Goal: find the biaxial strain in its plane that gives In4Se3S (single layer) a minimum direct gap of 0.959 eV, to within 0.030 eV. Method: PBE in GPAW. The setting is limited to a fixed set. It can take 0, +1, +2 and +4 %, and nothing in between.

At 0 %, the first run gives 1.527 eV.

The first run used the setting at one end of the range, and its value came out too high. Only settings on one side remain, so +2 % is next. It gives 1.215 eV.

A straight line through the last two runs reaches the target at about +3.6 %. The nearest available setting is +4 %. It gives 0.945 eV.

The tolerance is met, and no further run is needed.

Below are all the runs from above. They appear in the order in which they were made.

```
strain (%)  minimum direct gap (eV)
0                             1.527
2                             1.215
4                             0.945
```